The search covers 10 films that contain indium, looking for one with a surface energy of 0.600 J/m², within 0.050 J/m². Each candidate is calculated separately with PET-MAD-S 1.6 in UPET. Earlier calculations supply one number per candidate, the mean nearest-neighbour distance:

| candidate | crystal structure | film | mean nearest-neighbour distance (Å) |
|---|---|---|---|
| GaIn2BiSb2(010) | Imm2 | 9.2 Å | 2.769 |
| InAs(110) | zinc blende | 10.9 Å | 2.626 |
| In2Bi(11-20) | P-6m2 | 13.6 Å | 3.166 |
| In2AsP(11-20) | R3m | 8.5 Å | 2.554 |
| TiNbInC(11-20) | P-6m2 | 7.9 Å | 2.303 |
| InAgSe2(100) | P4/nmm | 7.9 Å | 2.573 |
| Cs2InAgF6(110) | Fm-3m | 6.4 Å | 2.275 |
| Al2GaIn2As5(11-20) | R3m | 6.2 Å | 2.495 |
| GaIn2N3(100) | I-4m2 | 5.2 Å | 2.004 |
| In2SbAs(11-20) | R3m | 4.5 Å | 2.650 |

The search is guided by earlier results for films that contain indium, in which a larger mean nearest-neighbour distance usually came with a lower surface energy.

For GaIn2N3(100), the first candidate, the result is 1.646 J/m². The result is too high. Aiming lower, we pick a candidate with a larger mean nearest-neighbour distance, namely In2AsP(11-20) with 2.554 Å, and obtain 0.625 J/m². The value lies within the tolerance, which makes this crystal the answer to the search.